It is asked at which biaxial strain in the (0001) plane the effective electron mass of WMoTe2Se2 (P3m1) reaches 0.83 mₑ, within 0.02 mₑ. The question is answered by calculations with MS2 in GPAW. Relaxation of the crystal structures had been carried out with rev-vdW-DF2 before the present calculations were made. The settings open to calculation are restricted to -2, -1, 0 and +2 %.

The search is begun at 0 %, where 0.54 mₑ is obtained.

Because the value is too low and the direction of the required change is not yet known, a second calculation is performed at +2 %. The result is 0.83 mₑ. Since this falls within the tolerance, the search is complete, two runs having been made.